Runs with PET-OMAD-S in UPET were used to locate the share of Al replaced by Ga at which the lattice parameter a of Sc4Al3InN8 (P2/m) equals 5.4444 Å to within 0.0050 Å. Calculations can only be done at 0, 33.3, 66.7 and 100 %.

The first run is at 0 % and gives 5.3642 Å. The first result, taken at the outermost setting, was under the target. The search can only move one way from there, so 33.3 % followed, giving 5.3838 Å. That moved toward the target without reaching it, so the next run is at 66.7 %. It gives 5.4441 Å. With this result inside the tolerance, the search is complete after three runs.